A target minimum direct gap of 5.85 eV for LiScF4 (R-3m), within 0.01 eV, is approached by varying the shear strain between [0001] and [1-100], with each run computed using PBE in VASP. No settings other than 0, +1.5, +3 and +4.5 % were available for the calculations.

The first run, at 0 %, gives 5.89 eV.

The value from the first run at an extreme setting was found to be too high, which left settings on one side only. +1.5 % was taken next and gave 5.85 eV.

This result is within the tolerance, so the search was concluded.